### Screening point defects in crystals that contain titanium by gap between filled and empty levels

Using the unnamed code with r2SCAN, the gap between filled and empty levels is calculated for one candidate at a time, to find which of 13 point defects in crystals that contain titanium has a value of 1.351 eV, within 0.050 eV. The distance to the site's neighbours of each candidate is already known from earlier calculations and is listed in the table below.

| candidate | crystal structure | defect | mean distance to neighbours (Å) |
|---|---|---|---|
| Hf3Ti3N4O6 | Amm2 | 16.7% Cl | 2.5678 |
| MgTiNi2Sb2 | I-42d | Co-doped, cell of 24 atoms | 2.5604 |
| BaTiO3 | P4mm | Ge-doped, cell of 30 atoms | 2.4123 |
| NaTi2BiO6 | R3 | In-doped, cell of 40 atoms | 2.0930 |
| Mg2TiGeO6 | R3 | Si-doped, cell of 40 atoms | 1.8193 |
| TiSiC2 | P3m1 | P-doped, cell of 48 atoms | 2.3005 |
| PbTiO3 | P4mm | 25% V | 1.9055 |
| MgTiO3 | R-3 | Sb-doped, cell of 40 atoms | 2.2210 |
| Zr3TiTe8 | – | Bi-doped, sheet, cell of 36 atoms | 2.9640 |
| HfTiSe4 | Pc | Sb-doped, cell of 24 atoms | 2.7874 |
| Mg2TiO4 | spinel | 12.5% Cl | 2.4150 |
| Sr2TiO4 | I4/mmm | W-doped, cell of 63 atoms | 1.9432 |
| HfTi3O8 | Immm | V-doped, cell of 36 atoms | 1.9502 |

For point defects in crystals that contain titanium, previous calculations suggest that a larger distance to the site's neighbours usually goes together with a smaller value of the gap between filled and empty levels. The search made use of this trend.

Starting with Si-doped Mg2TiGeO6, the gap between filled and empty levels comes out as 3.777 eV. This is too high, so the next candidate has a larger distance to the site's neighbours: Hf3Ti3N4O6 with 16.7% Cl, with 2.5678 Å. It gives 0.946 eV. A straight line through the two latest results points to a distance to the site's neighbours near 2.4607 Å. The remaining candidate closest to this is Mg2TiO4 with 12.5% Cl (2.4150 Å). The calculation yields 1.109 eV. A linear estimate points to a distance to the site's neighbours of about 2.1881 Å. Among the remaining crystals, Sb-doped MgTiO3 is closest (2.2210 Å). For it, 0.000 eV is found. With Sb-doped MgTiO3, the value moved away from the target instead of closer, which shows that the distance to the site's neighbours does not decide everything. The search therefore continues. Since the result is below the target, a crystal with a smaller distance to the site's neighbours is chosen next. This is PbTiO3 with 25% V, whose distance to the site's neighbours is 1.9055 Å, and it gives 1.347 eV. PbTiO3 with 25% V meets the target with 1.347 eV, after five runs.